Question: which of 10 crystals that contain lanthanum has a mean nearest-neighbour distance of 2.526 Å, within 0.040 Å? The mean nearest-neighbour distance is calculated for one candidate at a time, with PET-OMat-S in UPET. Listed below is the mean atomic mass of every candidate, known in advance.

| candidate | mean atomic mass (u) |
|---|---|
| LaScAl2O6 (R32) | 33 |
| La2CdGe (Amm2) | 116 |
| LaInAu (P-62m) | 150 |
| LaScO3 (R-3c) | 46 |
| La2MnAlO6 (R-3) | 46 |
| LaYRh6Sn4 (P6/mmm) | 110 |
| LaFe2AsN (Cmcm) | 68 |
| La2SnPbS6 (P2_1/c) | 80 |
| LaTeCl (P4/nmm) | 101 |
| KLaTaBiO6 (P4mm) | 66 |

Among crystals that contain lanthanum, a higher mean atomic mass mostly goes with a larger mean nearest-neighbour distance, according to earlier results. The choice follows this.

Starting with LaFe2AsN, the mean nearest-neighbour distance comes out at 2.093 Å. The result lies below the target. The next candidate therefore has a higher mean atomic mass: LaTeCl, at 101 u, which gives 3.124 Å. The last two results, joined by a straight line, point to a mean atomic mass of about 82 u. Taking La2SnPbS6, at 80 u, gives 2.685 Å. Closest so far: La2SnPbS6, at 2.685 Å. The search rule and the results point to a mean atomic mass from 68 u to 80 u for the wanted crystal, and no untried candidate has one in that range. Search closed after three runs with no crystal found.